Search among crystals of space group C2/m for a crystal with a prescribed effective hole mass

The aim was to identify, among 15 crystals of space group C2/m, a crystal whose effective hole mass equals 1.7 mₑ to within 0.1 mₑ. Calculations at the rev-vdW-DF2 level were run with VASP for one candidate at a time.

The band gap of each candidate is known from earlier calculations and is listed below.

```
candidate	band gap (eV)
SnPO3	1.9
Sn2H2Se	0.5
Ga2SeS	0.9
As2Se3	0.5
AlSe	1.3
ZrHf4Se10	0.3
B2SbN3	0.7
CdSnCl4	2.8
ZnGeO2	0.9
Hf2TiS6	0.4
BiBr	0.5
ZrHf4S10	0.8
In2TeSe	0.4
ZrHfMo4O16	3.0
Ga2Se5	1.0
```

Earlier results for crystals of space group C2/m show that those with a larger band gap mostly have a larger effective hole mass. This is used to guide the choice of candidates.

AlSe was calculated first, yielding an effective hole mass of 0.4 mₑ. A result below the target was obtained, so ZrHfMo4O16 was selected, having a larger band gap of 3.0 eV. The calculation gave 2.3 mₑ. A linear estimate from the last two results placed the target at a band gap of about 2.5 eV. The nearest candidate left was CdSnCl4 (2.8 eV), which gave 1.7 mₑ. This crystal meets the tolerance and is recorded as the result of the search, which required three runs.